The search concerns 12 crystals of three elements, of which one with a volume per atom of 13.255 Å³ (within 0.300 Å³) is wanted. Each volume per atom is calculated separately with LDA in SIESTA. Known values of the mean atomic mass are given for all candidates in the following table.

| candidate | structure | mean atomic mass (u) |
|---|---|---|
| InAu3Sb | P2/m | 165.5 |
| IrWO5 | Amm2 | 65.2 |
| LiMgP | half-Heusler | 20.7 |
| ReW3O12 | I4mm | 58.1 |
| ZnSn3O4 | Fmm2 | 60.7 |
| VSbC2 | R3m | 49.2 |
| PtWSe4 | P2/m | 115.8 |
| TaPBr | P-6m2 | 97.3 |
| Pd8SiGe3 | Pmm2 | 91.4 |
| HfAlCu2 | Heusler | 83.1 |
| InSb3Te6 | Cm | 124.6 |
| TiVN | P4/nmm | 37.6 |

Earlier results for crystals of three elements indicate that a higher mean atomic mass mostly comes with a larger volume per atom, and the candidates are chosen with this in mind.

1. A volume per atom of 21.168 Å³ is obtained for the first candidate, InAu3Sb.
2. Since the target has been exceeded, TaPBr is chosen for its lower mean atomic mass of 97.3 u, and it gives 18.661 Å³.
3. The result exceeds the target, and a candidate with a lower mean atomic mass is therefore chosen, namely ReW3O12 (58.1 u). It yields 13.439 Å³.

The crystal sought is thus found after three runs.